## The lattice parameter b of ScAlTe2H2 (Pmm2) as a function of pressure

The aim is to find the pressure that brings the lattice parameter b of ScAlTe2H2 (Pmm2) to 3.8624 Å, to within 0.0050 Å. Calculations use PBEsol in GPAW. The available settings are 0, 4, 8, 12 and 16 GPa, and runs are limited to these.

The first run, at 0 GPa, gives 3.9318 Å.
Next comes 8 GPa, chosen because pressure usually shortens the lattice parameters and the value so far is too high. This run gives 3.8628 Å.
The target of 3.8624 Å is thus met within the tolerance after two runs.